Problem: at which biaxial strain in the (001) plane does the in-plane stress of SnTe (rock salt) reach -4.276 GPa, to within 0.400 GPa? We answer this with PBE calculations in Quantum ESPRESSO. Keep in mind that calculations are available only at -3, -1.5, +1.5 and +3 %, so the answer has to be one of these settings.

Starting at +3 %, we find 2.989 GPa.

So far the result is too high. Recall that more stretching needs more tensile stress. Following that, we try -1.5 % next and obtain -1.845 GPa.

Fitting a straight line to the last two results suggests -3.8 %. Rounding to the nearest available setting, we run -3 % and get -4.286 GPa.

The answer is -3 %: the result there, -4.286 GPa, meets the target. In total, three runs were needed.